### Searching crystals that contain aluminium for a target bulk modulus

This search goes through 12 crystals that contain aluminium until one reaches a bulk modulus of 46.86 GPa within 5.00 GPa. Calculations use PET-OMat-S+D3(BJ) in UPET, one candidate at a time.

Previous calculations provide the volume per atom of every candidate, as listed below.

| candidate | structure | volume per atom (Å³) |
|---|---|---|
| AlGa3In4N8 | Pm | 13.4 |
| AlGa3In2N6 | P31m | 12.6 |
| Al3Ga5Se8 | P3m1 | 24.5 |
| Al4TeSeS2 | P3m1 | 24.1 |
| Al6Ga2Te2Se3S3 | P3m1 | 24.6 |
| AlInSbAs | P3m1 | 28.6 |
| Al2InBSb4 | Pm | 27.3 |
| AlIn3Sb3P | R3m | 30.9 |
| GaAlSb2 | Cm | 29.0 |
| AlGaInN3 | C2/m | 10.1 |
| Y3Al3Sb2N8 | Pm | 14.0 |
| Al2AsP | P3m1 | 21.5 |

Among crystals that contain aluminium, a larger volume per atom has mostly gone with a lower bulk modulus in earlier results. The search uses this to pick candidates.

Starting with AlGaInN3, we obtain a bulk modulus of 192.72 GPa.

Above the target, so the search turns to a larger volume per atom. GaAlSb2, at 29.0 Å³, yields 50.16 GPa.

It is the crystal that was looked for, found after two runs.